## Finding the biaxial strain in the (001) plane that gives ScNiSb (half-Heusler) the wanted isotopically pure lattice thermal conductivity at 300 K

Here's a search for the biaxial strain in the (001) plane at which ScNiSb (half-Heusler) has an isotopically pure lattice thermal conductivity at 300 K of 14.01 W/(m K) (tolerance 0.20 W/(m K)). All runs are PET-OMAD-S+D3(BJ), done in UPET. Runs are limited to 0, +0.75, +1.5 and +2.25 %, and no other settings are available.

I started at +0.75 % and got 15.13 W/(m K).

Too high. With only one point it isn't clear which way to move, so I tried +2.25 % next and got 12.94 W/(m K).

The linear estimate from the last two runs is about +1.52 %. I used the nearest available setting, +1.5 %, and got 13.98 W/(m K).

That sits within the tolerance of the target, so no further runs are needed. Total: three runs.